**Searching among crystals of space group I-42d that contain oxygen for a chosen elastic constant C33**

Among 8 crystals of space group I-42d that contain oxygen, the search is for a crystal with an elastic constant C33 of 56 GPa, allowing 7 GPa. Each candidate's elastic constant C33 is computed in turn with MACE-MPA-0 in MACE 0.3.16. Each candidate's volume per atom is known from earlier work of this kind and is shown in the following table.

\begin{tabular}{lr}
\hline
candidate & volume per atom (Å³) \\
\hline
SiO2 & 15.8 \\
CaBeO2 & 10.4 \\
Al2CO & 11.5 \\
GaAgO2 & 14.2 \\
Cd2GeO4 & 15.1 \\
AgBO2 & 9.5 \\
GeO2 & 17.1 \\
SnO2 & 22.9 \\
\hline
\end{tabular}

The choice of candidates is guided by a trend seen in earlier results for crystals of space group I-42d that contain oxygen, in which a larger volume per atom is mostly accompanied by a lower elastic constant C33. The first candidate is AgBO2, whose elastic constant C33 comes out as 229 GPa. The last result lies above the target, which points to a crystal with a larger volume per atom. SiO2, at 15.8 Å³, produces 87 GPa. Linear estimation gives a volume per atom of about 17.2 Å³ for the target. Among the candidates left, GeO2 lies nearest at 17.1 Å³, and its result is 52 GPa. This crystal is therefore the one sought, and the search ends here.